Density of states near the Fermi level of HfCo2Si2 (I4/mmm) as a function of biaxial strain in the (001) plane

For HfCo2Si2 (I4/mmm), we look for the biaxial strain in the (001) plane at which the density of states near the Fermi level equals 0.585 states/eV per atom within a tolerance of 0.007 states/eV per atom. The answer is found by running PBEsol calculations in GPAW at several settings. Because runs are possible only at -1.6, -0.8, 0, +0.8 and +1.6 %, any setting outside this list lies beyond what the data set can address.

A first calculation at 0 % returns 0.505 states/eV per atom. The result is too low, but one run cannot show which way the setting should change, so the next calculation is done at +1.6 %. It gives 0.589 states/eV per atom. That result lies close enough to the target of 0.585 states/eV per atom, and no further runs were needed. By interpolation between the calculated points, the value would be exactly 0.585 states/eV per atom at about +1.524 %.